**Matching a target shear modulus within a set of crystals of four elements**

We search 12 crystals of four elements for a crystal with a shear modulus of 36.74 GPa, accepting deviations up to 2.00 GPa. Each candidate is calculated separately with PET-OMat-S in UPET 0.3.1.

Values of the volume per atom from earlier calculations are available for all candidates and are listed below.

| candidate | structure | volume per atom (Å³) |
|---|---|---|
| ZrTiVSi3 | Amm2 | 15.61 |
| Ge6Te3Se2S | C2/m | 24.47 |
| AlIn6As5N2 | Cm | 24.16 |
| MgMn6Ga3As3 | P-6m2 | 14.34 |
| CaMgSc4Se8 | F-43m | 26.60 |
| NiCuAuSn | Pmm2 | 15.66 |
| Al8CoCuRu2 | P4/mmm | 16.43 |
| AlGa3SbAs3 | Pmm2 | 25.19 |
| CoNi2Cu6Pt3 | Pmm2 | 12.64 |
| Ca3CdI2N2 | Cmm2 | 29.36 |
| WMoSi2Ge2 | C2/m | 14.48 |
| BaCaMg4P4 | P2/m | 23.73 |

Among crystals of four elements, a larger volume per atom has in earlier results mostly gone together with a lower shear modulus. The search uses this to decide which candidate to try.

The search starts with MgMn6Ga3As3, whose shear modulus is calculated to be 72.66 GPa. Because the last result is too high, we move to BaCaMg4P4, whose volume per atom of 23.73 Å³ is larger. The calculation yields 37.06 GPa. That agrees with the target of 36.74 GPa closely enough, so this is the crystal in question, and the search stops.